**Worked exercise: setting the volume per atom of Si3Ge2C3 (Cmm2) through the biaxial strain in the (001) plane**

Using PBE in GPAW, we searched for the biaxial strain in the (001) plane at which the volume per atom of Si3Ge2C3 (Cmm2) equalled 13.377 Å³ within 0.030 Å³. Only -1.5, -0.75, 0, +0.75 and +1.5 % were open to calculation, so the answer had to be chosen from among these values.

At 0 %, the first calculation gave 13.629 Å³. The result so far was too high. Since stretching a crystal usually gives it more volume, the next run used -1.5 %, which gave 13.368 Å³. This was within the tolerance of the target, and the search ended after two runs. Had we wanted exactly 13.377 Å³, interpolation between the runs suggested a setting of about -1.448 %.